Which of 12 films that contain sulfur has an electron affinity of 3.90 eV, to within 0.10 eV? Each candidate is calculated in turn with HSE06@PBE in GPAW. Before these calculations, the structures had been relaxed using r2SCAN. Previously calculated values of the band gap are as follows for each candidate.

| candidate | crystal structure | film | band gap (eV) |
|---|---|---|---|
| BaS(11-20) | NiAs type | 4.4 Å | 3.470 |
| CsLuS2(11-20) | R-3m | 7.9 Å | 3.437 |
| ZnCdSeS(010) | Pmc2_1 | 21.1 Å | 2.136 |
| BaZrS3(100) | Pnma | 14.2 Å | 2.353 |
| Na4SeS(101) | P4/mmm | 11.5 Å | 3.106 |
| NaYS2(11-20) | R-3m | 7.9 Å | 3.582 |
| ZnCd2Se2S(100) | I-4m2 | 8.4 Å | 2.369 |
| KInS2(11-20) | R-3m | 7.8 Å | 3.374 |
| MgZn4S5(100) | Imm2 | 3.8 Å | 4.137 |
| MgCdS2(11-20) | R3m | 4.1 Å | 3.783 |
| Ca3SeS2(11-20) | P-6m2 | 6.0 Å | 2.699 |
| ZnHgS2(11-20) | R3m | 7.9 Å | 2.342 |

Earlier results for films that contain sulfur show that those with a larger band gap mostly have a smaller electron affinity, which guides the choice of candidate.

Starting with Na4SeS(101), the result is 1.57 eV. Too low, so ZnCdSeS(010) is chosen next for its smaller band gap of 2.136 eV. Its result is 4.12 eV. Drawing a straight line through the two latest results gives a band gap of about 2.220 eV. ZnHgS2(11-20), with 2.342 eV, is the nearest of those remaining and gives 4.23 eV. Contrary to the rule of thumb, ZnHgS2(11-20) takes the value further from the target. Evidently the band gap is not the only factor. As the result is too high, the search moves to a larger band gap, choosing Ca3SeS2(11-20) (2.699 eV). This gives 2.26 eV. A linear estimate from the last two results points to a band gap of roughly 2.402 eV. The closest remaining candidate is ZnCd2Se2S(100), at 2.369 eV, which gives 3.97 eV. This is the crystal being sought, so the search ends here.